Which of 12 crystals that contain aluminium has an effective hole mass of 0.23 mₑ, within 0.01 mₑ? The effective hole mass was calculated for one candidate at a time with LDA in PySCF. The geometries were taken from an earlier relaxation performed with PBEsol. Earlier calculations provide the band gap for every candidate, as given in the following table.

```
candidate          band gap (eV)
GaAlN2 (P-4m2)              2.88
GaAlP2 (P-4m2)              1.49
Al2GaInN4 (P-42m)           1.98
AlGaIn2N4 (P3m1)            0.52
Al2InSb3 (P3m1)             0.49
Al2InAsP2 (I-4m2)           1.48
AlBP2 (P3m1)                0.32
Al2InAsP2 (P3m1)            1.34
Al2AsP (P-4m2)              1.28
YAl2GaN4 (P-42m)            1.90
AlIn4P5 (R3m)               0.74
Al5AsP4 (I-4)               1.49
```

Among crystals that contain aluminium, a larger band gap has in earlier results mostly gone together with a larger effective hole mass, and the search makes use of this. The first candidate is GaAlN2, whose effective hole mass comes out as 0.51 mₑ. To lower the result, a candidate with a smaller band gap is needed. Al2GaInN4, at 1.98 eV, gives 0.49 mₑ. As the result exceeds the target, the search moves to a smaller band gap. The next candidate, GaAlP2 (1.49 eV), yields 0.26 mₑ. Linear estimate from the last two points: target at a band gap of about 1.43 eV. Closest remaining candidate: Al2InAsP2 (I-4m2), at 1.48 eV. Result: 0.23 mₑ. The result for Al2InAsP2 (I-4m2), 0.23 mₑ, lies within the tolerance, which ends the search after four runs.